Which of the crystals of space group P-6m2 has the wanted maximum zone-centre phonon frequency without LO shift?

The aim here is to find, among 12 crystals of space group P-6m2, one with a maximum zone-centre phonon frequency without LO shift of 679.59 cm⁻¹ to within 20.00 cm⁻¹. Each candidate is calculated in turn using PET-OMat-S in UPET.

The table below summarizes what earlier calculations give for the bulk modulus of each candidate.

<table>
<tr><th>candidate</th><th>bulk modulus (GPa)</th></tr>
<tr><td>Co9Mo</td><td>187.53</td></tr>
<tr><td>TaMo5N6</td><td>347.67</td></tr>
<tr><td>Rb2HfCdTe4</td><td>14.68</td></tr>
<tr><td>FeCo2Ni</td><td>149.77</td></tr>
<tr><td>CoNiPd2Ge2</td><td>169.60</td></tr>
<tr><td>InCu2Ag3</td><td>85.58</td></tr>
<tr><td>Zr7V</td><td>93.27</td></tr>
<tr><td>AlW6SiC4</td><td>250.81</td></tr>
<tr><td>Ti4ZnSiC2</td><td>135.52</td></tr>
<tr><td>Al9CdCoMo</td><td>64.18</td></tr>
<tr><td>InNi4Ge</td><td>157.57</td></tr>
<tr><td>TaV4N5</td><td>346.08</td></tr>
</table>

For crystals of space group P-6m2, a higher bulk modulus has mostly gone along with a higher maximum zone-centre phonon frequency without LO shift in earlier results. That trend guides which candidate to try. We begin with Al9CdCoMo, whose maximum zone-centre phonon frequency without LO shift comes out as 386.10 cm⁻¹. Too low, so a higher bulk modulus is called for. The next choice is AlW6SiC4, at 250.81 GPa, and it yields 676.71 cm⁻¹. This is the crystal we were looking for, so the search stops here.